Progress on screening nitrogen interstitials by defect formation energy

Among 11 nitrogen interstitials, we are looking for a defect formation energy of 3.710 eV, within 0.200 eV, calculating one candidate after another with PBEsol in VASP.

The table below collects the maximum shift of a host atom of each candidate, taken from earlier calculations.

\begin{tabular}{lrrr}
\hline
candidate & crystal structure & defect & max. shift of a host atom (Å) \\
\hline
LiC6 & P6/mmm & N interstitial, cell of 43 atoms & 0.6 \\
SrAl4 & I4/mmm & N interstitial, cell of 26 atoms & 0.3 \\
HfTa4C5 & C2/m & N interstitial, cell of 31 atoms & 0.2 \\
GaMo2C & P6\_3/mmc & N interstitial, cell of 33 atoms & 0.2 \\
TaMoCN & P3m1 & N interstitial, cell of 33 atoms & 0.4 \\
Mg & fcc & N interstitial, cell of 28 atoms & 0.1 \\
Ir3W & P6\_3/mmc & N interstitial, cell of 25 atoms & 0.1 \\
Li3Cu2O4 & C2/m & N interstitial, cell of 28 atoms & 0.8 \\
MgSiN2 & I-42d & N interstitial, cell of 33 atoms & 0.6 \\
NaAg2 & cubic Laves & N interstitial, cell of 25 atoms & 0.4 \\
Pd & hcp & N interstitial, cell of 37 atoms & 0.1 \\
\hline
\end{tabular}

We lean on earlier results for nitrogen interstitials, in which a larger maximum shift of a host atom mostly goes together with a higher defect formation energy.

1. First up is the N interstitial in GaMo2C, with a defect formation energy of 0.072 eV.
2. Too low. Going to a larger maximum shift of a host atom, we tried the N interstitial in LiC6 (0.6 Å) and got 4.739 eV.
3. To bring the value down to the target, we chose a crystal with a smaller maximum shift of a host atom, namely the N interstitial in TaMoCN at 0.4 Å. The result is 3.682 eV.

With that, we have found the crystal we wanted, and no further candidates need checking.